This search looks among 10 crystals of space group P3m1 that contain phosphorus for a minimum direct gap of 0.933 eV within 0.050 eV. Each candidate is calculated in turn with GLLB-SC in GPAW 26.7.0. Relaxation of the structures had been done with PBEsol before this step.

Below, each candidate is listed with its known mean atomic mass.

| candidate | mean atomic mass (u) |
|---|---|
| AlGaAsP | 51 |
| AlBP2 | 25 |
| GaIn2P3 | 65 |
| Ga2AsP | 61 |
| AlInAsP | 62 |
| In2AsP | 84 |
| MgCd2AsP | 71 |
| Al2GaAsP2 | 43 |
| Al2InAs2P | 58 |
| GaBP2 | 36 |

For crystals of space group P3m1 that contain phosphorus, earlier results indicate that minimum direct gap mostly falls where mean atomic mass is higher. The search uses this to pick candidates.

For the first candidate, Al2GaAsP2, the minimum direct gap comes out at 2.679 eV. Since the result is above the target, In2AsP is chosen next for its higher mean atomic mass of 84 u. Its result is 0.672 eV. Since the result is too low, GaIn2P3 is chosen next for its lower mean atomic mass of 65 u, and it gives 1.318 eV. Next, MgCd2AsP is chosen, since its mean atomic mass of 71 u lies nearest to the 76 u given by a straight line through the last two results. It gives 0.957 eV. This crystal is the one that was looked for, and the search ends here.